The aim was to identify the strain along [001] under uniaxial stress at which Sr2Al5Ga3 (P2) has a mean nearest-neighbour distance of 2.7231 Å, within 0.0010 Å. To this end, PBEsol calculations were carried out with VASP. Runs can be performed only at the settings -3.6, -2.4, -1.2 and 0 %, and no intermediate values are accessible.

The search was started at 0 %, where 2.7332 Å was found. The value obtained so far was too high. Since stretching a crystal usually moves its atoms apart, the search moved to -1.2 %, which gave 2.7229 Å.

This result agrees with the target within the tolerance, so that no further runs were required. Interpolation between the runs places a value of exactly 2.7231 Å at about -1.18 %.